The task is to find the share of Al replaced by Ga at which AlAs (zinc blende) has a density of 4.37 g/cm³. A result within 0.07 g/cm³ counts. We use MACE-MPA-0 in MACE 0.3.16. We can only run the calculation at a fixed set of settings. These are 0, 25, 50, 75 and 100 %.

The first run is at 0 %. It gives 3.62 g/cm³.

The first run sat at the edge of the available settings. Its result was too low, so every remaining candidate lies on one side. We try 50 % and get 4.34 g/cm³.

The result lies within the tolerance. The search is over after two runs.